Determination of the biaxial strain in the (001) plane at which Hf2TiVN4 (P2/m) attains a prescribed maximum atomic spin moment

For Hf2TiVN4 (P2/m), the biaxial strain in the (001) plane is sought at which the maximum atomic spin moment amounts to 1.116 μB, with a tolerance of 0.005 μB. Calculations with PBE in the unnamed code serve to find it. The settings open to calculation are restricted to -2.4, -1.6, -0.8 and 0 %.

The search is begun at 0 %, where 1.177 μB is obtained. A value that is too high was obtained in the first run, which used the end point of the range of settings. The remaining settings all lie on one side of it, and -0.8 % is taken next. It gives 1.146 μB. A straight line through the last two runs reaches the target at about -1.57 %. The nearest available setting is -1.6 %, which gives 1.114 μB. This is within the tolerance, and the search ends.

All runs described in the preceding paragraphs are collected in the following table, in the order in which they were performed.

```
strain (%),max. spin moment of an atom (μB)
0,1.177
-0.8,1.146
-1.6,1.114
```